### Screening crystals that contain oxygen by density

The density of 13 crystals that contain oxygen is not yet known. One with 3.388 g/cm³, within 0.100 g/cm³, is wanted. They are calculated one at a time with r2SCAN+D3(BJ)-ATM in the unnamed plane-wave code.

For all candidates the mean atomic mass is known in advance.

```
candidate         structure  mean atomic mass (u)
Te2H3C4NO               P-1                    31
SiO2                 P3_221                    20
SnO2                 P3_221                    50
CeSnO4               P4/mmm                    54
LiAlO2             P4_12_12                    16
BaTiO3                  R3m                    47
AlAgO2             P6_3/mmc                    42
Ca6SiGeO2            P4/mmm                    37
BaZrO3     cubic perovskite                    55
H3Se2C4NO               P-1                    22
KAlO2              P4_12_12                    25
TiSnO4               I4_1md                    38
TiO2               I4_1/amd                    27
```

Earlier results for crystals that contain oxygen show that a higher mean atomic mass mostly goes with a higher density. This guides the choice among the candidates.

1. First comes BaZrO3, with a density of 6.213 g/cm³.
2. This is above the target. A candidate with a lower mean atomic mass is needed, and Te2H3C4NO (31 u) is chosen. It gives 3.450 g/cm³.

Its value meets the target of 3.388 g/cm³. This is the crystal that was looked for.